The aim is to find which of 11 crystals that contain mercury has a maximum zone-centre phonon frequency without LO shift of 301 cm⁻¹ to within 4 cm⁻¹. Candidates are taken one at a time and calculated with Stillinger-Weber in LAMMPS. For each candidate, the bulk modulus from earlier calculations is listed here.

```
candidate           bulk modulus (GPa)
Cd3Hg3Se2S4 (Cm)                 60.39
ZnCd2HgSe4 (Pm)                  56.64
Zn3HgTe3Se (R3m)                 53.27
Hg4TeSeS2 (Cm)                   55.84
Hg5Te3Se2 (I-4m2)                45.66
Hg8SeS7 (P3m1)                   66.14
ZnCd2Hg3Te6 (P3m1)               44.50
Cd2Hg2SeS3 (Pmm2)                61.36
Zn7HgTe7Se (Pm)                  57.21
Zn4Hg4Se3S5 (Cm)                 68.86
Hg5TeS4 (I-4m2)                  61.48
```

Earlier results for crystals that contain mercury show that those with a higher bulk modulus mostly also have a higher maximum zone-centre phonon frequency without LO shift. We used this to guide the choice of candidates.

We start with Hg4TeSeS2, which gives 334 cm⁻¹. To bring the value down, we take Zn3HgTe3Se, which has a lower bulk modulus (53.27 GPa). This gives 301 cm⁻¹. That matches the target of 301 cm⁻¹, and the search stops after two runs.